Searching films with (001) faces that contain carbon for a target density of states near the Fermi level

The task is to find, among 15 films with (001) faces that contain carbon, one with a density of states near the Fermi level of 0.62 states/eV per atom within 0.02 states/eV per atom. Candidates are calculated one after another using PBE in Quantum ESPRESSO 7.5.

The table below lists the mean nearest-neighbour distance of every candidate, taken from earlier calculations.

| candidate | crystal structure | film | mean nearest-neighbour distance (Å) |
|---|---|---|---|
| TaC(001) | – | 11 Å, Ta at the surface | 2.185 |
| Ta3Nb2C5(001) | – | 11 Å, Nb at the surface | 2.190 |
| VC(001) | rock salt | 8.3 Å | 1.994 |
| ZrHf2C3(001) | Immm | 5.0 Å | 2.281 |
| Zr2Ta3C5(001) | – | 11 Å, Zr at the surface | 2.234 |
| Nb2VCN2(001) | I4/mmm | 20.0 Å | 2.089 |
| Zr3Nb2C5(001) | – | 12 Å, Nb at the surface | 2.198 |
| Ti2C(001) | Fd-3m | 6.5 Å | 2.080 |
| Nb5CN4(001) | I4/m | 6.6 Å | 2.146 |
| NbC(001) | rock salt | 9.0 Å | 2.144 |
| ZrC(001) | rock salt | 11.8 Å | 2.308 |
| ZrTa2C3(001) | – | 13 Å, Zr at the surface | 2.234 |
| Ta2NbC3(001) | Immm | 9.5 Å | 2.173 |
| ZrHf2CN2(001) | I4/mmm | 20.8 Å | 2.261 |
| ZrTiC2(001) | – | 9 Å, Zr at the surface | 2.153 |

In earlier results for films with (001) faces that contain carbon, crystals with a larger mean nearest-neighbour distance have usually had a lower density of states near the Fermi level. The search makes use of this trend.

1. Our first candidate, Zr3Nb2C5(001), gives 0.18 states/eV per atom.
2. This is too low, so the next candidate should have a smaller mean nearest-neighbour distance: VC(001), with 1.994 Å. It gives 0.61 states/eV per atom.

As this falls within the tolerance, the search ends with this crystal, after two runs in total.